# Target bulk modulus among crystals that contain nitrogen

Using PET-OMAD-S in UPET, I calculate the bulk modulus of 15 crystals that contain nitrogen one at a time until one gives 302.2 GPa within 6.0 GPa. The table gives the volume per atom of each candidate, taken from earlier calculations.

```
candidate,volume per atom (Å³)
Ga4As3N (P-43m),19.40
ZrHf4N5 (R-3m),11.45
Hf2Nb5N7 (C2/m),10.76
Ta5NbN3 (Cm),13.12
HfSi4GeN8 (Pm),11.79
YSc2AlN4 (Pmmm),11.29
ScGaInN3 (Cm),13.62
TaNbCN (P31m),10.96
Hf5SiN8 (F-43m),12.19
ZrHf3TiN5 (Imm2),11.08
Sc2TaNbN4 (P3m1),10.62
AlIn3N4 (P3m1),14.23
TiWN2 (P-6m2),9.75
YAlGaN3 (P1),12.72
Zr5Hf3C2N6 (Pm),11.86
```

Earlier results for crystals that contain nitrogen show that those with a larger volume per atom mostly have a lower bulk modulus. I used this to choose among the candidates.

My first calculation is for YAlGaN3 and gives 161.2 GPa.

The last result falls short, so I turn to TiWN2, whose volume per atom of 9.75 Å³ is smaller. This gives 303.2 GPa.

With this result, the search is complete. This is the crystal I was after.